The strain along [001] under uniaxial stress required for a chosen volume per atom in In7AsP6 (Imm2)

Question: at which strain along [001] under uniaxial stress does the volume per atom of In7AsP6 (Imm2) reach 26.88 Å³, within 0.01 Å³? We answer it with calculations using PET-OMat-S in UPET 0.3.1. The available settings are -1.5, -1, -0.5 and 0 %. There are no runs at any other setting.

At -1 %, the result is 26.80 Å³. The value so far is too low. Since stretching a crystal usually gives it more volume, the next setting to try is 0 %, on the side that this points to. It gives 26.88 Å³. That meets the target of 26.88 Å³ within the tolerance, which ends the search.